# Finding the biaxial strain in the (010) plane that gives Ge6TeSe5 (C2/m) the wanted volume per atom

We look for the biaxial strain in the (010) plane at which Ge6TeSe5 (C2/m) has a volume per atom of 22.65 Å³, within 0.06 Å³, and run r2SCAN calculations in VASP 6.6.1 to find it. Only -3, -2, -1 and 0 % are available as settings for the runs.

Starting at 0 %, we obtain 23.44 Å³. So far the result is too high. We know that stretching a crystal usually gives it more volume, so the next run uses −1 % and gives 23.07 Å³. From the last two runs, a linear estimate gives about −2.1 %. The nearest setting we can use is −2 %, and it gives 22.68 Å³. The result falls within the tolerance, and we stop after three runs.